We look for the share of Hf replaced by Zr at which the formation energy of Hf4Nb2C3N3 (Pm) equals -1.2672 eV/atom, allowing a tolerance of 0.0020 eV/atom. The answer comes from calculations with PET-OMat-S in UPET. Calculations are available only at the following settings: 0, 25, 50, 75 and 100 %.

Run one is made at 100 %. It gives -1.2530 eV/atom. The search began at one boundary of the settings, where the value proved too high. Moving to the only side left, it tries 75 % and finds -1.2600 eV/atom. The last two results, joined by a straight line, reach the target at about 49 %. Taking the nearest available setting, 50 %, gives -1.2679 eV/atom. This meets the target within the tolerance, and the search stops after three runs.